The question is at which biaxial strain in the (0001) plane the strain normal to the plane of CsBa2AsBr2 (P-6m2) reaches 0.44 %, within 0.08 %. We answer it with PBE calculations in VASP. Only the settings -1.5, -0.75, +0.75 and +1.5 % can be used here, so any value in between has to be judged from these runs.

A first calculation at +0.75 % returns -0.38 %.
The current value is too low, and a crystal that is stretched in a plane usually gets thinner across it. This points to -1.5 % as the next setting. The run gives 0.79 %.
A straight line through the last two runs reaches the target at about -0.83 %. The nearest available setting is -0.75 %, which gives 0.39 %.
That result is close enough to the target, and the search ends.